Calculations with TPSS in VASP are used to determine the pressure at which the Fermi velocity of Mo (bcc) equals 8.5 ×10⁵ m/s, within a tolerance of 0.1 ×10⁵ m/s. Only the settings 0, 5, 10 and 20 GPa can be used in the calculations.

A first calculation is made at 0 GPa. The result is 8.0 ×10⁵ m/s.

An extreme setting was tried first. Its result falls short of the target, which leaves settings on one side only. Next: 5 GPa, with 8.1 ×10⁵ m/s.

The last two runs suggest, by a linear estimate, a setting of about 25.0 GPa. The closest one available is 20 GPa, and it yields 8.5 ×10⁵ m/s.

The result falls within the tolerance, and the search stops after three runs.